### A numerical search through crystals that contain nickel for a wanted density

The question is which of 13 crystals that contain nickel has a density of 8.81 g/cm³, within 0.20 g/cm³. I calculate the density for one candidate at a time with TPSS in VASP.

The table lists the known mean atomic mass of each candidate.

```
candidate           mean atomic mass (u)
TaNi3 (I4/mmm)                      89.3
TiNi3 (Cu3Au type)                  56.0
AlNi (CsCl type)                    42.8
NiPd5Ge3 (Amm2)                     89.9
CoNiSiGe (P2_1)                     54.6
NiPt2 (fluorite)                   149.6
NiRu5 (P-6m2)                       94.0
SrCaZn5Ni5 (Cmm2)                   62.3
MnNi3 (Cu3Au type)                  57.8
Ni2SeS (R-3m)                       57.1
NiSb (zinc blende)                  90.2
Ni5Ge3 (C2/c)                       63.9
Al2NiRu (Cmmm)                      53.4
```

For crystals that contain nickel, earlier results show the mean atomic mass and the density mostly rising together: a higher mean atomic mass, a higher density. I choose the candidates with this in mind.

Run 1: Al2NiRu, with a density of 7.02 g/cm³. The last value is too low. I continue with Ni5Ge3, whose mean atomic mass of 63.9 u is higher, and get 8.75 g/cm³. This is the crystal sought. The search is complete.